At which biaxial strain in the (110) plane does the volume per atom of Al2Au (I4/mcm) reach 17.22 Å³, within 0.01 Å³? Calculations with PET-OMAD-S in UPET are used to find out. Runs can be performed at 0, +0.75, +1.5 and +2.25 % and at no other settings.

Run one is made at 0 % and gives 17.14 Å³. The current result is too low, and stretching a crystal usually gives it more volume. This points to +0.75 % as the next setting. The run there gives 17.22 Å³. With the target at 17.22 Å³, the result falls within the tolerance. The search therefore stops.